How the share of Zn replaced by Hg must be set to reach the wanted lattice parameter c in Zn2TeS (P3m1)

Task: determine the share of Zn replaced by Hg for which the lattice parameter c of Zn2TeS (P3m1) equals 6.64 Å to within 0.03 Å, using PBEsol calculations in VASP. The runs are restricted to 0, 25, 50, 75 and 100 %, and no other settings are available.

Starting at 25 %, the calculation gives 6.78 Å. The result is too high. To find the direction a second run is needed: at 0 % it gives 6.64 Å. The result agrees with the target of 6.64 Å within the tolerance, so no further runs are needed.